We look for the biaxial strain in the (0001) plane that brings the band gap of Sb2S3 (R-3m) to 0.562 eV (tolerance 0.006 eV), using r2SCAN+D4 in VASP 6.6.1. Runs are possible only at -0.75, 0, +0.75 and +1.5 %.

At 0 %, the first result is 0.584 eV.

The value lies above the target, and a single point gives no direction. We therefore try -0.75 % and get 0.606 eV.

By a straight line through the two latest runs, the target falls at about +0.75 %. The closest setting, +0.75 %, yields 0.561 eV.

The value falls within the tolerance. No further run is needed.